### Searching crystals of space group C2/m for a target band gap

Which of 14 crystals of space group C2/m had a band gap of 2.77 eV, within 0.10 eV? To find out, we calculated the band gap of one candidate at a time, using PBEsol in the unnamed plane-wave code. For each candidate, the shortest interatomic distance was available from earlier calculations, and we gathered these values into the table below.

| candidate | shortest distance (Å) |
|---|---|
| NaAuO2 | 2.01 |
| MnCuO2 | 1.81 |
| In2Si2O7 | 1.62 |
| BaBiO3 | 2.13 |
| SiAs | 2.33 |
| NaRhS2O8 | 1.45 |
| Ba2LaNbO6 | 2.00 |
| Cr2FeS4 | 2.23 |
| TiO2 | 1.76 |
| Si | 2.32 |
| WP2 | 2.19 |
| LiMnO2 | 1.91 |
| In2Ge2O7 | 1.74 |
| Ba2TaBiO6 | 1.99 |

Our choice was guided by earlier results for crystals of space group C2/m. In those, a larger shortest interatomic distance had mostly come with a smaller band gap.

Our first calculation was for In2Ge2O7, which gave 1.99 eV. This was too low, so next we chose a crystal with a smaller shortest interatomic distance: In2Si2O7, whose shortest interatomic distance is 1.62 Å. It gave 2.87 eV. That was close enough: In2Si2O7 gave 2.87 eV. We needed two runs to find it.